Starting from 9 crystals of space group F-43m that contain nickel, candidates were calculated one by one with LDA (VWN) in FLEUR to find one with a Fermi velocity of 1.35 ×10⁵ m/s, within 0.20 ×10⁵ m/s. The crystal structures had been relaxed with PBEsol before these calculations. Known values of mean atomic mass for the candidates are listed below.

| candidate | mean atomic mass (u) |
|---|---|
| NiCuPdSn | 86.8 |
| InNiCuSn | 88.9 |
| TaCoNiRu | 99.9 |
| HfCoNiRu | 99.3 |
| CoNi2Cu | 60.0 |
| MnCoNi2 | 57.8 |
| CoNi2Pd | 70.7 |
| TiCoNiRu | 66.6 |
| NiCuAuSn | 109.5 |

Candidates were chosen using a trend seen in earlier results for crystals of space group F-43m that contain nickel, where a higher mean atomic mass mostly came with a higher Fermi velocity. First, CoNi2Pd was calculated, giving 1.98 ×10⁵ m/s. To bring the value down, a lower mean atomic mass was needed. TiCoNiRu, with a mean atomic mass of 66.6 u, came next and gave 1.54 ×10⁵ m/s. The value was within the tolerance, so this crystal was taken as the result of the search.